Among 10 crystals of space group R3m, one with a mean nearest-neighbour distance of 2.89 Å (within 0.04 Å) is sought. Candidates are calculated one after the other with PBE in the unnamed code. The known values of mean atomic mass for all candidates are given in the following table.

| candidate | mean atomic mass (u) |
|---|---|
| GaIn4Bi5 | 157.4 |
| InGaZnO4 | 44.8 |
| GaInBi2 | 150.6 |
| KAg3H2N2 | 49.1 |
| K4ZnAsP | 46.8 |
| Sn4Se3S5 | 72.7 |
| GaIn4Sb5 | 113.8 |
| AlAgSeS | 61.5 |
| AlGa2In2As5 | 77.1 |
| GaIn4As5 | 90.4 |

Earlier results for crystals of space group R3m indicate that those with a higher mean atomic mass mostly have a larger mean nearest-neighbour distance, and the choice was guided by this.

The search begins with AlAgSeS. Its mean nearest-neighbour distance comes out as 2.34 Å. As the result is below the target, GaIn4Sb5 was chosen next for its higher mean atomic mass (113.8 u). This gives 2.82 Å. To bring the result up, GaInBi2 was tried, having a higher mean atomic mass of 150.6 u. It gives 2.84 Å. The value is too low. A candidate with a higher mean atomic mass, GaIn4Bi5 at 157.4 u, was calculated next and yields 2.91 Å. This crystal is thus the one that was sought, found after four runs.